## CuI (P4/nmm): pressure required for a target density

The question is at which pressure the density of CuI (P4/nmm) reaches 6.08 g/cm³, within 0.03 g/cm³. Calculations with r2SCAN+rVV10 in the unnamed plane-wave code answer it. Runs could be performed at -1, 0, 0.3, 0.7, 1.5, 5, 7.5 and 10 GPa and at no other settings.

Starting at 7.5 GPa, the result is 7.26 g/cm³. Since pressure raises the density and the present value is too high, 0.3 GPa is the natural next setting. It yields 6.14 g/cm³.

A linear estimate from the last two runs puts the target near −0.09 GPa. The closest setting available is 0 GPa, which gives 6.06 g/cm³. This lies within the tolerance, and the search ends after three runs.